# Setting the strain along [100] under uniaxial stress for a target mean nearest-neighbour distance in Ga4Sb2AsP (Pm)

For Ga4Sb2AsP (Pm), the goal is a mean nearest-neighbour distance of 2.482 Å, with a tolerance of 0.001 Å. The setting to vary is the strain along [100] under uniaxial stress, and each run is a PBE calculation in VASP 6.6.1. The available runs cover -2.4, -1.2, 0, +1.2 and +2.4 % and nothing in between.

A first run at 0 % returns 2.489 Å.

The value so far is too high. Since stretching a crystal usually moves its atoms apart, the next setting to try is -2.4 %, which gives 2.482 Å.

With the target reached within the tolerance, no further runs are needed. In total the search took two runs.